Which biaxial strain in the (0001) plane gives WMoSe4 (P-6m2) a volume per atom of 20.6 Å³, within 0.1 Å³? We address this with PBE+D3(BJ) calculations in VASP. Calculations are available only at 0, +1.2, +2.4 and +3.6 %.

The initial setting is 0 %. It yields 19.8 Å³. The result to date is too low. The next step follows from the fact that stretching a crystal usually gives it more volume. Setting +1.2 % gives 20.2 Å³. A linear estimate from the last two runs points to about +2.4 %. We run the closest available setting, +2.4 %. This yields 20.6 Å³. The target, 20.6 Å³, is thus met within the tolerance. In total the search took three runs.

A complete list of runs, in order of execution, follows.

\begin{tabular}{lr}
\hline
strain (\%) & volume per atom (Å³) \\
\hline
0 & 19.8 \\
1.2 & 20.2 \\
2.4 & 20.6 \\
\hline
\end{tabular}